Among 12 films with (11-20) faces, we look for one with an ionisation energy within 0.1 eV of 6.1 eV. Calculations with PBE0@PBE in GPAW 26.7.0 are run for one candidate at a time. The crystal structures were relaxed beforehand with r2SCAN.

The band gap of the candidates, from earlier calculations, is as follows.

```
candidate	crystal structure	film	band gap (eV)
GaAs(11-20)	wurtzite	10.2 Å	2.544
Al2SbP(11-20)	R3m	12.4 Å	1.856
NaInSe2(11-20)	R-3m	4.0 Å	3.716
KNO3(11-20)	R3m	8.3 Å	6.071
Zn2CdSe3(11-20)	P3m1	4.1 Å	3.863
ZnCdTe2(11-20)	P3m1	11.0 Å	2.993
BaMgC2O6(11-20)	R-3m	5.0 Å	6.522
MgTe(11-20)	wurtzite	6.8 Å	4.157
In2AsP(11-20)	P3m1	6.3 Å	2.412
CaGaGeH(11-20)	P3m1	8.3 Å	1.707
GaInP2(11-20)	R3m	4.0 Å	3.307
Al2InP3(11-20)	P3m1	6.0 Å	2.010
```

The choice is guided by earlier results for films with (11-20) faces, in which a larger band gap mostly comes with a higher ionisation energy.

For the first candidate, GaInP2(11-20), the calculation gives 6.3 eV. The value exceeds the target, which points to a crystal with a smaller band gap. ZnCdTe2(11-20) has 2.993 eV, and its calculation gives 6.1 eV. Since this result lies within the tolerance, this crystal is the one sought.